# Selecting from crystals that contain gallium by volume per atom

The task: find one of 9 crystals that contain gallium whose volume per atom is 12.478 Å³, within 0.500 Å³. We calculate candidates one by one with SevenNet-0+D3(BJ) in SevenNet. The mean atomic mass of every candidate is already known. The table lists it.

| candidate | mean atomic mass (u) |
|---|---|
| AlGa4InAs6 (Cm) | 72.5 |
| GaAlN2 (Pmn2_1) | 31.2 |
| AlGa2As3 (Imm2) | 65.2 |
| Ga3AlAs4 (P3m1) | 67.0 |
| GaInN2 (R3m) | 53.1 |
| AlGa2N3 (P3m1) | 34.7 |
| Ga3InAs4 (Cc) | 78.0 |
| SrGaGeH (P3m1) | 57.7 |
| GaCuSe2 (I-42d) | 72.8 |

Earlier data on crystals that contain gallium show a trend. Those with a higher mean atomic mass mostly also have a larger volume per atom. We let this trend guide the search.

1. We start with Ga3InAs4. The result is 24.221 Å³.
2. This is too high. So we pick a crystal with a lower mean atomic mass: AlGa2N3, with 34.7 u. It gives 11.140 Å³.
3. The value falls short. We choose GaInN2, whose mean atomic mass of 53.1 u is higher. The calculation yields 13.593 Å³.

We stop the search after three runs. The results and the rule behind the search say that the wanted crystal should have a mean atomic mass between 34.7 u and 53.1 u. None of the untried candidates lies there. Among the crystals tried, GaInN2 comes closest, at 13.593 Å³.